## Finding the pressure that gives H3SeC4 (P2_1/c) a chosen band gap

The band gap of H3SeC4 (P2_1/c) is to be brought to 3.338 eV, within 0.020 eV, by choosing the pressure. HISS calculations in the unnamed plane-wave code are used. The calculations used structures relaxed beforehand with r2SCAN+D3(BJ). Calculations are available only at 0, 1.5, 3 and 6 GPa.

A first calculation at 6 GPa yields 2.923 eV. A result that is too low at an extreme setting leaves settings on one side only. The search therefore continued with 3 GPa. This run gave 3.080 eV.

The direction was right, but the step was too short. A run at 1.5 GPa follows. The result is 3.183 eV. A straight line through the last two runs reaches the target at about -0.8 GPa. The nearest available setting is 0 GPa. It gives 3.329 eV. The result lies within the tolerance. No further runs were needed.

Each run described above is listed below. The rows follow the order of the runs.

```
pressure (GPa),band gap (eV)
6,2.923
3,3.080
1.5,3.183
0,3.329
```